There are 11 crystals that contain niobium to choose from. We want one with a density of states near the Fermi level of 1.25 states/eV per atom, give or take 0.04 states/eV per atom. Each candidate is calculated in turn with WC in ABINIT.

For each candidate, the table shows its known mean atomic mass.

| candidate | structure | mean atomic mass (u) |
|---|---|---|
| NbP | rock salt | 62 |
| NbP | P6_3/mmc | 62 |
| NbP | zinc blende | 62 |
| NbC | rock salt | 52 |
| NbAl | Cmmm | 60 |
| NbSiC2 | P6_3mc | 36 |
| NbAl3 | I4/mmm | 43 |
| NbP | WC type | 62 |
| Nb3Pt | Pm-3n | 118 |
| NbRu | CsCl type | 97 |
| HfNbC2 | P4/mmm | 74 |

A rule of thumb guides the next pick. In earlier results for crystals that contain niobium, those with a higher mean atomic mass mostly have a higher density of states near the Fermi level.

First up is NbP (WC type), with a density of states near the Fermi level of 0.25 states/eV per atom.

Too low. Nb3Pt has a higher mean atomic mass, namely 118 u, so it comes next. It gives 1.23 states/eV per atom.

This crystal is the one that was sought, and the search stops.